Calculations with LDA in GPAW 26.7.0 determine the band gap of 9 crystals of space group P-43m, one at a time, until one comes to 2.8 eV, within 0.1 eV. The table lists the known mean atomic mass of every candidate.

| candidate | mean atomic mass (u) |
|---|---|
| Ge3As4 | 73.94 |
| Mg4Ni3AgSb4 | 72.35 |
| Mg3ZnO4 | 25.29 |
| Ga3BAs4 | 64.96 |
| Al3InAs4 | 61.93 |
| Al3InP4 | 39.96 |
| AlGa3P4 | 45.01 |
| In4SbP3 | 84.25 |
| Al3InSb4 | 85.35 |

Earlier data on crystals of space group P-43m show that the band gap is mostly smaller where the mean atomic mass is higher. This holds for crystals of space group P-43m and directs the search. First, Ga3BAs4 is calculated: 0.6 eV. Too low, so the search moves to a lower mean atomic mass. Mg3ZnO4, with 25.29 u, gives 2.8 eV. The crystal matches the target of 2.8 eV. The search ends after two runs.